We want the lattice parameter c of Sn (I4_1/amd) to come to 3.210 Å, within 0.004 Å, and ask which share of Sn replaced by Pb achieves this. The answer comes from PBEsol calculations in SIESTA 5.4.2. Only the settings 0, 25, 50, 75 and 100 % are open to calculation, and no values in between can be tried.

The first run, at 100 %, gives 3.292 Å. Starting at an end of the range gave a value that was too high. That leaves a single direction to search in, and the next choice is 75 %. It yields 3.257 Å. Drawing a straight line through the last two results, we expect the target at roughly 41 %. We run at 50 %, the closest available setting, and obtain 3.234 Å.

The last two points, joined by a straight line, reach the target at about 24 %. At 25 %, the nearest setting, the result is 3.220 Å. A linear estimate from the last two runs puts the target near 7 %. The nearest setting we can use is 0 %, and it gives 3.202 Å. Linear interpolation between 0 % and 25 % suggests the target of 3.210 Å would be reached at about 11 %, but that is not one of the available settings. Neither 0 % nor 25 % lands within the tolerance. The closer one is 0 %, which gives 3.202 Å.